The question addressed here is which of 13 crystals of three elements has a minimum direct gap of 0.57 eV, within 0.10 eV. The minimum direct gap is calculated with LDA in FLEUR, one candidate at a time. The calculations were performed on structures relaxed beforehand with r2SCAN.

The following table gives the mean atomic mass of every candidate, which is known in advance.

| candidate | mean atomic mass (u) |
|---|---|
| YIn2N3 (C2/c) | 60.09 |
| Sc5Al3N8 (R-3m) | 26.11 |
| Sc3GaO6 (R3) | 30.06 |
| ZnPbS2 (P-4m2) | 84.17 |
| AlAgO2 (R-3m) | 41.71 |
| AlGa2N3 (Immm) | 34.74 |
| MgHfN2 (I4_1/amd) | 57.70 |
| YGaN2 (P3m1) | 46.66 |
| ZnCd3S4 (I-42m) | 66.36 |
| ZnSiAs2 (I-42d) | 60.83 |
| CaLiBr3 (cubic perovskite) | 57.35 |
| BaMg2Sb2 (I4/mmm) | 85.89 |
| GaTlSe2 (I4/mcm) | 108.01 |

In earlier results for crystals of three elements, the mean atomic mass and the minimum direct gap mostly move in opposite directions: a higher mean atomic mass goes with a smaller minimum direct gap. This is used to select candidates. The first candidate is ZnPbS2, whose minimum direct gap comes out as 1.42 eV. With the value too high, GaTlSe2 is chosen next for its higher mean atomic mass of 108.01 u. Its result is 0.37 eV. The result lies below the target. Moving to a lower mean atomic mass, the next candidate is BaMg2Sb2, at 85.89 u, and it gives 0.67 eV. This crystal is therefore the one sought, and the search ends.